Locating a crystal with a set volume per atom among crystals of space group P-3m1 that contain oxygen

Calculations with PBE in VASP 6.6.1 are made for one candidate at a time to find which of 11 crystals of space group P-3m1 that contain oxygen has a volume per atom of 25.68 Å³ to within 0.60 Å³.

The known mean atomic mass of each candidate is listed below.

| candidate | mean atomic mass (u) |
|---|---|
| Mg2Ti2O3 | 27 |
| BaSr2O2 | 69 |
| Li2NbO6 | 23 |
| Zn6O | 58 |
| Ga2SnO | 69 |
| LiAl2O3 | 18 |
| MgH2O2 | 12 |
| Mg3Te2O | 57 |
| Si4O | 26 |
| Mg2GaO3 | 28 |
| Zr2PbO | 101 |

In earlier results for crystals of space group P-3m1 that contain oxygen, mean atomic masses and volumes per atom mostly moved in the same direction: a higher mean atomic mass, a larger volume per atom. This trend guides the selection here.

First candidate: LiAl2O3. Calculated volume per atom: 14.17 Å³. Below target. The next candidate, BaSr2O2, has a higher mean atomic mass of 69 u and returns 25.18 Å³. The search ends here with this crystal. Total: two runs.